Which of the films that contain tin meets a target electron affinity

The task is to find which of 10 films that contain tin has an electron affinity of 3.819 eV, to within 0.070 eV. Calculations with LDA in Quantum ESPRESSO give the electron affinity of one candidate at a time. We take the geometries from an earlier relaxation with PBEsol. The table below collects the band gap of every candidate, taken from earlier calculations.

\begin{tabular}{lrrr}
\hline
candidate & crystal structure & film & band gap (eV) \\
\hline
SnF2(101) & P4\_12\_12 & 8.6 Å & 3.370 \\
Hf2Sn3O10(001) & – & 8 Å, Hf at the surface & 1.621 \\
BaSnS2(010) & – & 12 Å, Ba at the surface & 1.722 \\
SnTe(001) & rock salt & 9.4 Å & 0.171 \\
CdSnSb2(11-20) & P3m1 & 9.2 Å & 0.272 \\
Si2Sn(010) & Imm2 & 18.4 Å, H-capped & 0.411 \\
Sn2PbTe3(001) & – & 10 Å, Sn at the surface & 0.297 \\
BaSn2PbS4(010) & – & 12 Å, Pb at the surface & 1.684 \\
SiGeSn(100) & C2/m & 6.2 Å, H-capped & 0.942 \\
SnO2(001) & – & 8 Å, Sn at the surface & 0.506 \\
\hline
\end{tabular}

Earlier results indicate that, within films that contain tin, the electron affinity is mostly smaller where the band gap is larger. This trend guides the selection.

1. For the first candidate, Sn2PbTe3(001), the calculation gives 4.251 eV.
2. Since the value is too high, the search moves to SnO2(001), whose band gap is larger at 0.506 eV. Its result is 6.279 eV.
3. The result for SnO2(001) moves away from the target, against the rule of thumb, so the band gap is not all that matters. The search goes on. Since the value is too high, the search moves to SnF2(101), whose band gap is larger at 3.370 eV. Its result is 2.797 eV.
4. Since the value is too low, the search moves to BaSnS2(010), whose band gap is smaller at 1.722 eV. Its result is 2.297 eV.
5. Against expectation, BaSnS2(010) lands further from the target. The band gap alone does not govern the result, so we keep searching. Since the value is too low, the search moves to SiGeSn(100), whose band gap is smaller at 0.942 eV. Its result is 3.887 eV.

This meets the target of 3.819 eV, so this crystal is the one sought.